## Selecting from crystals that contain zinc by Young's modulus

Calculations with PET-OMAD-S in UPET are used to find which of 17 crystals that contain zinc has a Young's modulus of 114.3 GPa. Candidates are taken one by one, and a deviation of up to 3.0 GPa is accepted.

For each candidate, the volume per atom is already known from previous calculations. The table lists these values.

\begin{tabular}{lrr}
\hline
candidate & structure & volume per atom (Å³) \\
\hline
Zn2Be2Te3S & Cm & 22.6 \\
Mg2Zn2CdS5 & I-4m2 & 21.6 \\
MgZn4Hg3S8 & R3m & 21.8 \\
Li4MgZn3As4 & P-43m & 17.6 \\
La3ZnAg2 & P-3m1 & 26.2 \\
Zn2Cd2TeSe2S & P2 & 25.6 \\
Na2Zn3Te4 & P-43m & 29.6 \\
Zn2Cd3HgSe6 & Cm & 26.2 \\
MgZn4HgSe2S4 & Cm & 21.7 \\
ZnSiSbAs & I2\_12\_12\_1 & 24.1 \\
ZnAl2Pt & P-3m1 & 17.5 \\
Zn2WGeO6 & R3 & 11.9 \\
Zn3Cu3P4 & P-43m & 16.2 \\
MgZnAu6 & P4/mmm & 16.5 \\
Mg3ZnTeSe2S & Amm2 & 25.8 \\
ZnCd3TeSe2S & Cm & 27.1 \\
ZnCd2TeSe2 & P3m1 & 28.1 \\
\hline
\end{tabular}

Among crystals that contain zinc, a larger volume per atom mostly goes with a lower Young's modulus, according to earlier results. The search uses this as a guide.

First comes Zn2Cd2TeSe2S, with a Young's modulus of 53.1 GPa.

The result is below the target. A crystal with a smaller volume per atom is next, Zn2WGeO6 at 11.9 Å³, and it gives 113.3 GPa.

This is the crystal the search was aiming for.